Which biaxial strain in the (110) plane gives BaSrHf2O6 (P4/mmm) an in-plane stress of 5.0 GPa, within 0.6 GPa? This is found by calculation, with PET-OMat-S+D3(BJ) in UPET. The available settings are -1.6, -0.8, +0.8 and +1.6 %, and no others.

The search begins at -0.8 %, which gives -2.7 GPa. +1.6 % is tried next because the value so far is too low and more stretching needs more tensile stress. The result is 5.1 GPa. This lies close enough to the target of 5.0 GPa, and the search stops after two runs. Interpolated between runs, the value would be exactly 5.0 GPa at about +1.569 %.